This section searches 10 crystals that contain tin for a mean nearest-neighbour distance of 2.4226 Å, with a tolerance of 0.0300 Å. The calculations use PBEsol in VASP 6.6.1 and proceed candidate by candidate. The mean atomic mass of every candidate is already known. The table lists it.

\begin{tabular}{lr}
\hline
candidate & mean atomic mass (u) \\
\hline
Hf2CoAuSn2 (R3m) & 141.72 \\
Zn2SnO4 (Cmmm) & 44.78 \\
Cd3CuSn2O8 (Pm) & 54.73 \\
TaSnTe2S2 (Imm2) & 103.16 \\
BaSnO3 (I4/mcm) & 60.81 \\
GeSnTe2 (Pm) & 111.63 \\
PbSnS2 (Imma) & 97.51 \\
Rb2CaSnBrCl5 (Amm2) & 58.69 \\
YAg2Sn (Heusler) & 105.84 \\
ZnSnSbAs (P-4) & 95.19 \\
\hline
\end{tabular}

The choice is guided by a trend seen in earlier results for crystals that contain tin. In these, the mean nearest-neighbour distance is mostly larger where the mean atomic mass is higher.

A first calculation for TaSnTe2S2 gives a mean nearest-neighbour distance of 2.5831 Å. This is too high, so a crystal with a lower mean atomic mass comes next. It is ZnSnSbAs, with a mean atomic mass of 95.19 u, and it gives 2.5673 Å. Too high a result points to a crystal with a lower mean atomic mass. The choice is BaSnO3, with 60.81 u. It yields 2.2351 Å. The search ends without a match. On the results so far and the rule that guided the search, the wanted crystal should have a mean atomic mass between 60.81 u and 95.19 u. None of the untried candidates lies in that range. The closest result was that of ZnSnSbAs, at 2.5673 Å.